Question: at which thickness of a film with (11-20) faces does the ionisation energy of AlGaPN (P3m1) reach 5.33 eV, within 0.02 eV? We answer it with calculations using LDA in GPAW. All structures were first relaxed with PBE. The calculations here then started from them. The available settings are 5.3, 7.1, 8.9 and 10.6 Å. There are no runs at any other setting.

First run, at 7.1 Å: 5.58 eV. Too high, and one run alone gives no direction. At 10.6 Å the result is 5.24 eV. Since the target lies between the values at 7.1 Å and 10.6 Å, we pick 8.9 Å from that range. Result: 5.34 eV. Inside the tolerance. The search finishes after three runs.

Here are all the runs from above, in the order they were done.

```
thickness (Å)  ionisation energy (eV)
7.1                              5.58
10.6                             5.24
8.9                              5.34
```